One by one, 11 crystals of space group P-4m2 that contain tellurium are calculated with PET-OMAD-S in UPET 0.3.1, with the goal of finding a linear thermal expansion coefficient at 300 K of 5.63 ×10⁻⁶/K within 0.20 ×10⁻⁶/K.

Earlier calculations give the Debye temperature of each candidate, as listed in the following table.

| candidate | elastic Debye temperature (K) |
|---|---|
| Mg2TeSe | 189.46 |
| Zn4Te3Se | 228.18 |
| MgCd3Te4 | 157.06 |
| ZnCd3Te4 | 171.39 |
| ZnCd2HgTe4 | 161.08 |
| Be2TeS | 436.03 |
| Be2TeSe | 365.32 |
| Cd4Te3Se | 161.05 |
| Zn2TeSe | 242.47 |
| ZnBeTe2 | 270.28 |
| MgZnTe2 | 197.71 |

Within crystals of space group P-4m2 that contain tellurium, earlier results link a higher Debye temperature to a larger linear thermal expansion coefficient at 300 K in most cases, which offers a guide for the search.

1. Starting with MgZnTe2, we obtain a linear thermal expansion coefficient at 300 K of 7.61 ×10⁻⁶/K.
2. This is too high, so a crystal with a lower Debye temperature is chosen next: MgCd3Te4, with a Debye temperature of 157.06 K. It gives 5.46 ×10⁻⁶/K.

The search thus ends with this crystal, which matches the target of 5.63 ×10⁻⁶/K within the tolerance. In total it took two runs.